At which share of O replaced by S does the maximum zone-centre vibration frequency of SiGeO4 (I-4) reach 913.7 cm⁻¹, within 20.0 cm⁻¹? We answer this with MACE-MPA-0 calculations in MACE. Our calculations admit no settings other than 25, 50, 75 and 100 %.

The search opens with a run at 75 %. It yields 807.2 cm⁻¹.

The result lies below the target. Since a single run does not show the direction, we try 25 % next and obtain 910.5 cm⁻¹. Here the result reaches the target of 913.7 cm⁻¹ within the tolerance, and the search ends.